The thickness of a film with (11-20) faces is sought at which the ionisation energy of GaAlSb2 (P3m1) comes to 5.224 eV (tolerance 0.020 eV). Method: r2SCAN in VASP. The geometries come from an earlier relaxation with PBE. The search is restricted to the settings 4.4, 6.6, 8.8 and 11 Å.

Start at 8.8 Å, which gives 5.141 eV. This is too low. To find the direction, a second run at 6.6 Å gives 5.212 eV. This is within the tolerance of the target, so the search ends.